# Which pressure gives HfC (zinc blende) the wanted lattice parameter a

At which pressure does the lattice parameter a of HfC (zinc blende) reach 4.889 Å, within 0.005 Å? We answer this with PBEsol calculations in VASP 6.6.1. Runs are possible only at 0, 4, 8 and 12 GPa, so the answer is limited to these settings.

Starting from 0 GPa, the calculation returns 4.994 Å.

Setting 8 GPa is tried next and gives 4.921 Å. The choice follows from the last result being too high, since pressure usually shortens the lattice parameters.

The straight line through the last two results meets the target at roughly 11.5 GPa. Running at the nearest setting, 12 GPa, gives 4.888 Å.

The result is close enough to 4.889 Å, and no further runs are needed.